This example shows how to search for the biaxial strain in the (001) plane that brings the in-plane stress of MnAu2 (I4/mmm) to -2.0 GPa, within 0.4 GPa. Each run is a PBEsol calculation in GPAW. Runs are possible at -3, -1.5, +1.5 and +3 %, and at no other settings in between or beyond these.

At +3 %, the first run comes out at 4.5 GPa.

At the moment the value is too high. It helps to recall that more stretching needs more tensile stress. Following this, we choose -1.5 %, and the result is -2.1 GPa. This lies within the tolerance, so the search is finished after two runs.